Using PBE+D3 in VASP, we look for the pressure at which the Drude plasma energy of Be (hcp) equals 5.90 eV to within 0.01 eV. We can run the calculation at 0, 2.5, 5 and 10 GPa, and at no other setting.

A first run at 2.5 GPa yields 5.81 eV.

The result lies below the target, but a single run says nothing about the direction. A second run at 10 GPa gives 5.90 eV. The result lies within the tolerance, which completes the search after two runs.